## Matching a wanted formation energy within crystals of four elements

Which of 10 crystals of four elements has a formation energy of -0.36 eV/atom, within 0.05 eV/atom? The formation energy is calculated for one candidate at a time with HSE06 in the unnamed plane-wave code.

Each candidate's mean atomic mass is already available, as listed here.

\begin{tabular}{lrr}
\hline
candidate & structure & mean atomic mass (u) \\
\hline
TiNbCN & P4mm & 41.7 \\
AlGaAu2O4 & R-3m & 69.3 \\
TiTa8NbMo2 & P-1 & 148.4 \\
In2Cu2Te3S & C2 & 96.4 \\
Cu4SiGeTe6 & Cm & 93.4 \\
Ti2VMoN2 & Imm2 & 45.1 \\
FeCoNi4Pt3 & Cm & 103.9 \\
Ba2TlRuO6 & Fm-3m & 67.6 \\
AlCd2AuSe4 & I-42m & 95.6 \\
ZrHf2SiC4 & P3m1 & 65.5 \\
\hline
\end{tabular}

Within crystals of four elements, earlier results link a higher mean atomic mass to a higher formation energy in most cases. This points the search to the next candidate. Starting with TiTa8NbMo2, we obtain a formation energy of -0.07 eV/atom. To lower the result, we choose FeCoNi4Pt3, whose mean atomic mass of 103.9 u is lower. The calculation gives -0.37 eV/atom. This result lies within the tolerance, which identifies the crystal being searched for.